The question is which of 13 crystals that contain gallium has an electronic permittivity of 5.35, within 0.20. The electronic permittivity is calculated with r2SCAN in the unnamed code, one candidate at a time.

Values of the band gap from earlier calculations are available for all candidates and are shown below.

```
candidate          band gap (eV)
TaGaO4 (C2/m)                4.7
Al2GaAsP2 (Imm2)             1.8
MgGa2Te2Se2 (C2)             2.0
YAlGaN3 (P3m1)               1.4
GaP (zinc blende)            1.8
MgGa2Te4 (I-4)               1.8
Ga2InP3 (I-4m2)              1.6
GaAlN2 (Pmc2_1)              3.6
GaHO2 (Pmn2_1)               4.1
LuGaO3 (R-3c)                4.7
GaAg2BSe2S2 (C2)             1.7
AlGa5N6 (P31m)               2.8
Al3GaIn2N6 (P31m)            2.0
```

Within crystals that contain gallium, previous results suggest that a larger band gap usually comes with a lower electronic permittivity, so the band gap serves as a guide.

The calculation for Al2GaAsP2, the first candidate, yields an electronic permittivity of 8.36. As the result is too high, the search moves to a larger band gap and takes GaAlN2 (3.6 eV), which comes out at 4.75. That is too low, so a crystal with a smaller band gap is chosen next: MgGa2Te2Se2, whose band gap is 2.0 eV. It gives 6.76. A straight line through the last two results puts the target at a band gap of about 3.1 eV. Of the candidates left, AlGa5N6 comes nearest, at 2.8 eV, and gives 5.18. The value is close enough to the target of 5.35, so the search ends with this crystal.